We sought, among 9 crystals that contain bismuth, a crystal with a density of 7.82 g/cm³ to within 0.06 g/cm³. Candidates were calculated one after another with PBE using CP2K 2026.2.

The following table gives the known mean atomic mass of each candidate.

| candidate | structure | mean atomic mass (u) |
|---|---|---|
| Ga2In2BiP3 | Cm | 83.87 |
| Bi2SO2 | P-3m1 | 96.40 |
| YPdBi | half-Heusler | 134.77 |
| LuAl2BiO6 | Fm-3m | 53.39 |
| Hf3Ru3BiAs2 | P3 | 133.06 |
| ScBiO3 | P3m1 | 60.39 |
| TaNbBi2O8 | Pm | 68.32 |
| Ti3Bi4O12 | I4/mmm | 61.66 |
| Bi2SO2 | I4/mmm | 96.40 |

Among crystals that contain bismuth, a higher mean atomic mass has mostly been found together with a higher density in earlier results, and the selection of candidates was guided accordingly.

1. The first candidate, YPdBi, gives a density of 8.70 g/cm³.
2. With the value above the target, the search moved to Hf3Ru3BiAs2, a crystal with a lower mean atomic mass (133.06 u), which gives 12.37 g/cm³.
3. The value for Hf3Ru3BiAs2 departs further from the target, against the expected trend, so the mean atomic mass evidently does not determine the outcome alone. As the result exceeds the target, we turned to a crystal with a lower mean atomic mass, namely Ti3Bi4O12 (61.66 u), which yields 7.85 g/cm³.

This crystal thus satisfies the target of 7.82 g/cm³ within the tolerance and is the one sought.